To find out at which biaxial strain in the (001) plane the in-plane stress of GaInAg2Te4 (Ama2) equals 0.7 GPa to within 0.1 GPa, a series of PBE calculations was run in VASP. Only the settings -2, -1, +1 and +2 % were available for the runs.

At -2 %, the first calculation gives -0.8 GPa.
Physics gives a clear hint here: more stretching needs more tensile stress. With the value too low, the next setting to try was -1 %, and it produced -0.4 GPa.
A linear estimate from the last two runs puts the target near +1.8 %, so I chose the nearest available setting, +2 %, where the result is 0.7 GPa.
This meets the target of 0.7 GPa within the tolerance, which brought the search to an end.